Calculations with PBEsol in VASP serve to find the biaxial strain in the (11-20) plane that brings the volume per atom of Ru (hcp) to 13.30 Å³, to within 0.03 Å³. Calculations are available only at -3.6, -2.4, -1.2 and 0 %, so the answer must be chosen from these settings.

The first run, at -1.2 %, gives 13.10 Å³. The value so far is too low. Since stretching a crystal usually gives it more volume, the next run uses 0 %, which gives 13.31 Å³. With this result inside the tolerance, the search stops.